Among 13 films with (001) faces, a crystal with a density of states near the Fermi level of 2.0 states/eV per atom, within 0.1 states/eV per atom, is sought. Calculations with PBE in CP2K are carried out for one candidate after another. The mean nearest-neighbour distance of each candidate, known from earlier calculations, is listed in the following table.

| candidate | crystal structure | film | mean nearest-neighbour distance (Å) |
|---|---|---|---|
| HfTi2N3(001) | Immm | 18.3 Å | 2.128 |
| AlNi(001) | P2_13 | 6.9 Å | 2.402 |
| TiW2(001) | Fmmm | 6.7 Å | 2.710 |
| Co2NiSi6(001) | Immm | 11.2 Å | 2.313 |
| Co(001) | fcc | 3.5 Å | 2.375 |
| TaNb2CN2(001) | Immm | 14.0 Å | 2.154 |
| NiIrGe(001) | P4/nmm | 6.1 Å | 2.585 |
| NbW2(001) | I4/mmm | 4.8 Å | 2.675 |
| TiSiGe(001) | C2/c | 10.9 Å | 2.572 |
| TiW2Si2Ge(001) | – | 12 Å, Ti at the surface | 2.624 |
| Ti2N(001) | I4_1/amd | 4.4 Å | 2.097 |
| SrCdFeO4(001) | – | 12 Å, Cd at the surface | 2.081 |
| Pt(001) | fcc | 13.9 Å | 2.788 |

A trend known from earlier results for films with (001) faces was used: a larger mean nearest-neighbour distance mostly goes with a higher density of states near the Fermi level.

1. First, TiW2(001) is calculated, giving a density of states near the Fermi level of 1.0 states/eV per atom.
2. With the result too low, Pt(001) is taken next, as its mean nearest-neighbour distance of 2.788 Å is larger. It gives 2.0 states/eV per atom.

The target of 2.0 states/eV per atom is matched within the tolerance by this crystal, and the search was closed after two runs.